Screening of crystals that contain indium by mean nearest-neighbour distance

We search 12 crystals that contain indium for a mean nearest-neighbour distance of 2.7142 Å, within 0.0300 Å, calculating one candidate at a time with PBE in VASP.

Each candidate's mean atomic mass is known beforehand and is given here.

```
candidate   structure  mean atomic mass (u)
InCu6Sn          Pmm2                    77
In3Sb2As           Cm                   110
NaMn2InS4       I-42m                    47
Ga3InAsP3          Cm                    61
In3Cu3AgSn       Pmm2                    95
AlInSbAs       Pmn2_1                    85
In2Ag            R-3m                   113
Sc2GaInSe6         R3                    75
YAlInN3          Imm2                    45
InCuIr4O8       F-43m                    77
Al2GaIn3O9      P-3m1                    41
InCo4Ge         P-6m2                    71
```

Earlier results for crystals that contain indium show that those with a higher mean atomic mass mostly have a larger mean nearest-neighbour distance. This trend guides the choice of candidates.

We start with Al2GaIn3O9, which gives 1.9798 Å. Below the target, the search moves to a higher mean atomic mass and takes In3Cu3AgSn (95 u). This gives 2.6962 Å. With a result inside the tolerance, this is the crystal sought, found after two runs.